I wanted to find the strain along [110] under uniaxial stress at which YN (rock salt) has a density of 6.11 g/cm³ (tolerance 0.01 g/cm³), so I ran GPAW with PBEsol at several settings. Of all the settings, only -4.5, -3, -1.5 and 0 % are open to me for runs.

The first calculation was at −1.5 %. It came out at 6.05 g/cm³.

The value so far was too low. Since stretching a crystal usually lowers its density, I knew which side to go to, and the next run at −3 % gave 6.11 g/cm³.

This meets the target of 6.11 g/cm³ within the tolerance, and I ended the search after two runs.